This section searches 10 crystals of space group Cm for a minimum direct gap of 4.474 eV, with a tolerance of 0.300 eV. We compute the minimum direct gap of one candidate after another with G0W0@PBE in VASP. A relaxation with PBEsol precedes these calculations and fixes the crystal structures.

Before any calculation, we have the mean atomic mass of every candidate, as follows.

```
candidate   mean atomic mass (u)
GeSnTe2                    111.6
AlInP2                      50.9
AlGaIn2P4                   56.3
AlGaIn2S6                   51.9
Al2Ga4AsP5                  46.9
In2SiGeO7                   40.2
KNO2                        21.3
Ge3SnTe4                   105.9
Ga3AlAs4                    67.0
Y2SiGeO7                    35.5
```

The choice of the next candidate follows a trend seen in earlier results for crystals of space group Cm: a higher mean atomic mass mostly comes with a smaller minimum direct gap.

The first candidate is Ga3AlAs4, and its minimum direct gap comes out as 1.567 eV. This result is too low, so we turn to a crystal with a lower mean atomic mass: Y2SiGeO7, whose mean atomic mass is 35.5 u. It gives 6.684 eV. A straight line through the last two results puts the target at a mean atomic mass of about 49.1 u. Among the remaining candidates, AlInP2 comes nearest (50.9 u), and it gives 2.367 eV. A linear estimate from the last two results places the target near a mean atomic mass of 43.4 u. We take In2SiGeO7, the closest of those left at 40.2 u, and obtain 4.372 eV. The crystal therefore satisfies the condition, and the search stops here.